## Search over pressure for a chosen lattice parameter c of WSi2 (I4/mmm)

Target: a lattice parameter c of 7.809 Å for WSi2 (I4/mmm), within 0.004 Å. Calculations with PBE in VASP search over pressure. The search is limited to runs at 0, 2, 4, 6 and 8 GPa.

Run one: 0 GPa, with 7.869 Å. The value so far is too high. Since pressure usually shortens the lattice parameters, the next run uses 2 GPa, which gives 7.849 Å. The last two runs, joined by a straight line, point to about 6.0 GPa. 6 GPa is the closest available and gives 7.811 Å. The result lies within tolerance, and the search is complete after three runs.